I search for the biaxial strain in the (0001) plane that brings the phonon-limited hole mobility at 300 K normal to the strained plane of GaBP2 (R3m) to 223.4 cm²/(V s) ± 2.0 cm²/(V s), calculating with PBE+D3(BJ) in Quantum ESPRESSO 7.5. Mobilities combine HSE06 bands (VASP) with GGA electron–phonon couplings (Quantum ESPRESSO). Runs are available at 0, +1, +2 and +3 % and at no other settings.

The first run, at 0 %, gives 247.9 cm²/(V s). My first run used the setting at one end of the range, and its result came out too high. That leaves only settings on one side, so I ran +2 % next, which gives 222.2 cm²/(V s). It matches the target of 223.4 cm²/(V s) within the tolerance. Search complete. By interpolation, the setting for exactly 223.4 cm²/(V s) is about +1.91 %.